### How I found the biaxial strain in the (100) plane for a chosen volume per atom in TiRuO4 (Cmmm)

The question is at which biaxial strain in the (100) plane the volume per atom of TiRuO4 (Cmmm) reaches 11.4 Å³, within 0.1 Å³. I answered it with PBE calculations in the unnamed plane-wave code. I can only run the calculations at -3, -1.5, 0, +1.5 and +3 %, so the answer has to come from one of those settings.

At 0 % the first calculation gives 10.8 Å³. The result so far is too low, and stretching a crystal usually gives it more volume. That points to +1.5 %, and the run there gave 11.1 Å³. Linearly, the last two runs point to about +3.0 %. I used +3 %, the nearest available setting, which comes out at 11.3 Å³. That is within the tolerance, so I stopped there.